Selecting from crystals that contain iridium by mean nearest-neighbour distance

Among 8 crystals that contain iridium, we seek one with a mean nearest-neighbour distance of 2.578 Å ± 0.007 Å, computing candidates in turn with PET-OMat-S using UPET. For guidance, the mean atomic mass of each candidate is listed:

```
candidate   structure  mean atomic mass (u)
MnAlNiIr         Pmmm                  83.2
NiAgIr2        P4/mmm                 137.8
NbCo4Ir2W        Amm2                 112.1
CuIrMo2          P4mm                 111.9
Ba2LaIrO6         R-3                  70.2
CoCu4IrWMo       Amm2                  98.1
LaIr2Si2       P4/nmm                 115.9
IrRu2       CdI2 type                 131.5
```

The choice is guided by earlier results for crystals that contain iridium: those with a higher mean atomic mass mostly have a larger mean nearest-neighbour distance.

1. For LaIr2Si2, the first candidate, the mean nearest-neighbour distance is 2.610 Å.
2. Too high. A lower mean atomic mass is needed, so NbCo4Ir2W (mean atomic mass 112.1 u) is calculated, giving 2.580 Å.

This crystal fulfils the requirement, and the search is complete after two runs.